**Searching crystals of space group Pmn2_1 for a target density of states near the Fermi level**

We search 9 crystals of space group Pmn2_1 for a density of states near the Fermi level of 0.535 states/eV per atom within 0.010 states/eV per atom, computing one candidate at a time with PBEsol in the unnamed plane-wave code. The table below lists the volume per atom of each candidate, taken from earlier calculations.

| candidate | volume per atom (Å³) |
|---|---|
| HfNbB2 | 11.9 |
| PdPtSiGe | 15.4 |
| ZrHfSi2 | 17.0 |
| TiNiSi2 | 12.7 |
| ZrHfN | 15.4 |
| WMoC | 12.2 |
| MnFeB2 | 7.9 |
| ZrNiSi2 | 14.0 |
| HfNiSi2 | 13.8 |

The choice follows a trend from earlier results for crystals of space group Pmn2_1. Where the volume per atom is larger, the density of states near the Fermi level is mostly lower.

First you compute TiNiSi2 and get 0.379 states/eV per atom. The result lies below the target. You move to a smaller volume per atom and pick HfNbB2 (11.9 Å³), which yields 0.341 states/eV per atom. HfNbB2 goes against the rule of thumb and takes the value further from the target. Clearly the volume per atom alone does not decide, and you carry on. To raise the value, you take MnFeB2, with a smaller volume per atom (7.9 Å³), and obtain 0.544 states/eV per atom. That matches the target of 0.535 states/eV per atom, and the search ends after three runs.